Adjusting the biaxial strain in the (001) plane until MgCl2 (rutile) has the wanted minimum direct gap

The question is at which biaxial strain in the (001) plane the minimum direct gap of MgCl2 (rutile) reaches 7.156 eV, within 0.008 eV. I answer it with G0W0@LDA calculations in ABINIT 10.8.3. For the structures, I rely on relaxations done with PBE before the present calculations. I can run the calculations at -2, -1, 0, +1 and +2 % and at no other settings.

I start at 0 % and get 7.101 eV. Too low so far, and one point does not show which way to move. A second run at -2 % gives 7.179 eV.

Drawing a straight line through the last two results, I expect the target near -1.4 %. I run the nearest available setting, -1 %, and get 7.138 eV. Although 7.156 eV falls between the results for the neighbouring settings -2 % and -1 %, neither of them comes within the tolerance, so the search ends without a match. Of the two, -1 % comes closest with 7.138 eV, and interpolating linearly between them puts the target near -1.4 %.